## Adjustment of the biaxial strain in the (001) plane for a chosen volume per atom of NbInO4 (Cmmm)

At what biaxial strain in the (001) plane does the volume per atom of NbInO4 (Cmmm) come to 13.178 Å³, within 0.020 Å³? Calculations with CHGNet 0.3.0 in the chgnet package provide the answer. I could run the calculations only at the following settings: -1, 0, +1 and +2 %.

The first run, at 0 %, gave 12.850 Å³. It is known that stretching a crystal usually gives it more volume. Because the current value was too low, this pointed to +2 % as the next setting, and the run there gave 13.188 Å³.

Since this value lies within the tolerance, no further runs were needed, and the search took two runs in total. Interpolating between the runs, exactly 13.178 Å³ would be reached at about +1.94 %.